**Search among crystals of space group C2/m for a specified longitudinal speed of sound**

Among 11 crystals of space group C2/m, a crystal with a longitudinal speed of sound of 6.0 km/s ± 0.1 km/s is sought. Candidates are calculated one after another using SevenNet at the SevenNet-l3i5 level.

Earlier calculations provide the volume per atom for every candidate, as shown below.

| candidate | volume per atom (Å³) |
|---|---|
| Co3Cu2 | 11.0 |
| La2ScInO6 | 14.1 |
| NaLi2Rh3O6 | 10.4 |
| Sc4InN5 | 11.8 |
| CdPb5Se2S4 | 27.0 |
| La4B2O5 | 14.5 |
| AgIrRu2 | 14.9 |
| TlAu7O4 | 19.0 |
| Co4Ir | 11.7 |
| HfNb2N3 | 11.3 |
| Rb8NbGaO8 | 23.3 |

The choice of candidates is guided by earlier results for crystals of space group C2/m, in which a larger volume per atom mostly goes with a lower longitudinal speed of sound. A first calculation for La4B2O5 gave a longitudinal speed of sound of 5.0 km/s. As the last result is too low, HfNb2N3, with a smaller volume per atom (11.3 Å³), was calculated next and gave 6.2 km/s. A linear estimate from the last two points places the target near a volume per atom of 11.8 Å³. The closest remaining candidate is Sc4InN5, at 11.8 Å³, which yielded 8.2 km/s. Contrary to expectation, Sc4InN5 gave a result further from the target, so the volume per atom cannot serve as the sole guide. Further candidates are considered. As the last result is too high, La2ScInO6, with a larger volume per atom (14.1 Å³), was calculated next and gave 5.9 km/s. This crystal reproduces 6.0 km/s within the tolerance and is therefore the one that was looked for.